For AlGa2BAs4 (P3m1), which strain along [1-100] under uniaxial stress gives a mean nearest-neighbour distance of 2.3128 Å, within 0.0010 Å? We answer this with calculations in tblite, using GFN1-xTB. Runs are possible at -4.5, -3, -1.5 and 0 % and at no other settings.

The search starts at -4.5 %. The result there is 2.2866 Å. As things stand the result is too low. We know that stretching a crystal usually moves its atoms apart, and this points towards -1.5 %. That setting gives 2.3035 Å. A linear estimate from the last two runs puts the target at roughly +0.2 %. We therefore run at 0 %, the closest available setting, and obtain 2.3134 Å. The value lies inside the tolerance, so the search finishes with three runs.